The pressure at which the lattice parameter b of Si2Sn3Pb3 (Pmm2) reaches 4.51 Å, within 0.01 Å, is determined from calculations with r2SCAN in VASP 6.6.1. Only the settings 0, 0.5, 1 and 2 GPa could be sampled in the runs.

The first calculation, at 2 GPa, gives 4.48 Å. Because pressure usually shortens the lattice parameters, and the current value is too low, the search was moved to 0.5 GPa. There, 4.53 Å was obtained. The straight line through the two latest values crosses the target at roughly 1.10 GPa. Accordingly, 1 GPa is chosen as the nearest available setting, and 4.51 Å is obtained. This is within the tolerance of the target, 4.51 Å, and the search was ended after three runs.